## Determination of the pressure at which Ti2V2AlN3 (P6_3mc) attains a specified mean nearest-neighbour distance

This entry documents a search for the pressure at which Ti2V2AlN3 (P6_3mc) attains a mean nearest-neighbour distance of 2.117 Å (tolerance 0.002 Å), using PBE in VASP. Results exist for the settings 0, 4, 8 and 12 GPa only. Intermediate settings were not computed.

The first run, at 12 GPa, gives 2.103 Å. As pressure usually brings the atoms closer together, and the value obtained so far was too low, the search continued with 4 GPa. The result was 2.124 Å. On a straight line through the last two results, the target lies at approximately 6.7 GPa. At 8 GPa, the closest available setting, the value is 2.113 Å. No setting meets the tolerance. The target of 2.117 Å lies between the results for the neighbouring settings 4 GPa and 8 GPa, but neither is close enough. The closer of the two is 8 GPa, with 2.113 Å. A straight line between the two results reaches the target at about 6.5 GPa.

A complete list of the runs described above follows, arranged in the order of execution.

```
pressure (GPa)  mean nearest-neighbour distance (Å)
12                                            2.103
4                                             2.124
8                                             2.113
```